The search seeks, among 12 crystals of space group R-3m, one with a mean nearest-neighbour distance of 1.9160 Å to within 0.0400 Å, calculating each candidate in turn with SevenNet-l3i5+D3(BJ) in SevenNet. The mean atomic mass of each candidate is already known:

```json
[
  {"candidate": "YSc4N5", "mean atomic mass (u)": 33.9},
  {"candidate": "Ba2SrNb2O8", "mean atomic mass (u)": 52.0},
  {"candidate": "RbLaO2", "mean atomic mass (u)": 64.1},
  {"candidate": "ScGaIn2N4", "mean atomic mass (u)": 50.0},
  {"candidate": "Li3AgF4", "mean atomic mass (u)": 25.6},
  {"candidate": "SrZn3O4", "mean atomic mass (u)": 43.5},
  {"candidate": "Sc4InN5", "mean atomic mass (u)": 36.5},
  {"candidate": "MgI2", "mean atomic mass (u)": 92.7},
  {"candidate": "Bi8Te9", "mean atomic mass (u)": 165.9},
  {"candidate": "Ba3Nb2O8", "mean atomic mass (u)": 55.8},
  {"candidate": "Li2Mn3NiO8", "mean atomic mass (u)": 26.1},
  {"candidate": "RbYF4", "mean atomic mass (u)": 41.7}
]
```

In earlier results for crystals of space group R-3m, those with a higher mean atomic mass mostly showed a larger mean nearest-neighbour distance. Candidates are chosen with this in mind. For MgI2, the first candidate, the mean nearest-neighbour distance comes out as 2.9158 Å. Too high, so the search turns to a lower mean atomic mass, choosing Li2Mn3NiO8 (26.1 u), which gives 1.9392 Å. This crystal meets the criterion, and the search concludes after two runs.